Calculations with r2SCAN in VASP 6.6.1 are used to find, among 10 crystals of space group Pmm2 that contain antimony, one whose Debye temperature is 235.71 K within 5.00 K. Candidates are taken one at a time. Previous calculations give the volume per atom for each of the candidates. These values are set out in the table that follows.

```json
[
  {"candidate": "AlGaIn2Sb2As2", "volume per atom (Å³)": 28.7},
  {"candidate": "In4BiSbP2", "volume per atom (Å³)": 30.9},
  {"candidate": "In4Sb3P", "volume per atom (Å³)": 32.7},
  {"candidate": "Ga4SbAs3", "volume per atom (Å³)": 24.2},
  {"candidate": "Ga4Sb3P", "volume per atom (Å³)": 26.5},
  {"candidate": "Al4SbAs2P", "volume per atom (Å³)": 23.7},
  {"candidate": "In4SbAsP2", "volume per atom (Å³)": 28.6},
  {"candidate": "Al4Sb3P", "volume per atom (Å³)": 27.0},
  {"candidate": "In2SbAs", "volume per atom (Å³)": 31.8},
  {"candidate": "In4SbP2N", "volume per atom (Å³)": 24.7}
]
```

Among crystals of space group Pmm2 that contain antimony, a larger volume per atom has mostly gone with a lower Debye temperature in earlier results, and the choice of candidates is guided by this.

Beginning with Ga4SbAs3, the result is 326.14 K. The result is above the target, which points to a crystal with a larger volume per atom. AlGaIn2Sb2As2, whose volume per atom is 28.7 Å³, gives 262.81 K. Joining the last two results by a straight line gives a volume per atom of about 30.6 Å³ for the target. In4BiSbP2, with 30.9 Å³, is the closest of those remaining and gives 218.15 K. Summary of the unsuccessful search: according to the rule used and the results to date, the required volume per atom lies between 28.7 Å³ and 30.9 Å³. No candidate left untried falls in that range. Closest value: 218.15 K, obtained for In4BiSbP2.